Matching a wanted effective hole mass within crystals of four elements

We search 10 crystals of four elements for an effective hole mass of 2.055 mₑ, within 0.080 mₑ, calculating one candidate at a time with PBE+D3(BJ) in CP2K. Each crystal structure had been relaxed with PBEsol beforehand.

Earlier calculations give the band gap of each candidate:

| candidate | band gap (eV) |
|---|---|
| AlGaInP3 (Imm2) | 1.504 |
| K2Ge2I3Br3 (Cm) | 0.636 |
| Al4GaAsP4 (I-4) | 1.646 |
| ZnCdC2O6 (R32) | 3.275 |
| MgZn3CdS5 (R3m) | 1.712 |
| Zn2Cd4Se3S3 (Pc) | 0.898 |
| KLaC2O6 (Pmn2_1) | 3.977 |
| Cs2Ge2I3Br3 (Cm) | 0.514 |
| AlGaAsP (Pmc2_1) | 1.126 |
| Zn2Cd4Se3S3 (Pm) | 0.879 |

Among crystals of four elements, a larger band gap has mostly gone with a larger effective hole mass in earlier results, and the search uses this.

The calculation for KLaC2O6, the first candidate, gives 2.179 mₑ.

The result is above the target. We turn to ZnCdC2O6, whose band gap is smaller at 3.275 eV, and obtain 2.070 mₑ.

This crystal is therefore the one sought, and the search ends after two runs.